The question was at which thickness of a film with (001) faces the band gap of MgO (rock salt) comes to 3.33 eV, within 0.02 eV. We answered it with PBE calculations in FLEUR MaX-R8.1. The accessible settings are restricted to 4.2, 8.5, 12.7 and 17 Å.

The starting point was 8.5 Å, which gave 3.57 eV. The value was too high, but one run cannot show the direction. We therefore ran a second calculation at 17 Å and obtained 3.69 eV.

The last step went the wrong way, so the next run was at 4.2 Å, on the other side. It gave 3.34 eV. This meets the tolerance. In total, the search required three runs.